At which pressure does Pb2SeS (R-3m) attain a minimum optical phonon frequency of 64.64 cm⁻¹, within 0.70 cm⁻¹? The question was addressed by a series of PBEsol calculations in ABINIT. Calculations are available only at 0, 1.5, 3 and 4.5 GPa.

Starting at 0 GPa gave 50.81 cm⁻¹. A value that was too low was obtained with the first run, which used an extreme setting. Settings on one side only are left to be tried. 1.5 GPa was run next and yielded 58.06 cm⁻¹. Joining the last two results by a straight line puts the target at roughly 2.9 GPa. At 3 GPa, the nearest available setting, the result was 61.63 cm⁻¹. A straight line through the last two runs reaches the target at about 4.3 GPa. The nearest available setting, 4.5 GPa, gave 64.99 cm⁻¹. This lies within the tolerance, and the search was completed.